For Cu2ZnSnSe4 (I-42m), the biaxial strain in the (100) plane that gives a volume per atom of 24.077 Å³, within 0.010 Å³, is sought here with PBE in VASP. The accessible settings are limited to 0, +0.5, +1 and +1.5 %, and no intermediate values can be run.

A first run at 0 % yields 23.985 Å³.

Because stretching a crystal usually gives it more volume, a value that is too low indicates which side to search next. The choice is +1 %, giving 24.163 Å³.

A straight line through the last two runs reaches the target at about +0.52 %. The nearest available setting is +0.5 %, which gives 24.075 Å³.

This meets the target of 24.077 Å³ within the tolerance, and no further runs are needed after three runs.